# Search over strain along [1-100] under uniaxial stress for a given volume per atom of HfSe2 (CdI2 type)

The question addressed here is which strain along [1-100] under uniaxial stress gives HfSe2 (CdI2 type) a volume per atom of 25.349 Å³, to within 0.030 Å³. Runs are carried out with r2SCAN+D3(BJ) in the unnamed plane-wave code. Runs may be carried out at -1.6, -0.8, 0, +0.8 and +1.6 %, and at no other settings.

The search begins at 0 %, where the value is 25.230 Å³. The value so far is too low. Since stretching a crystal usually gives it more volume, the next setting lies on the side this indicates, and +0.8 % gives 25.357 Å³. This is within tolerance of the target, so the search ends here.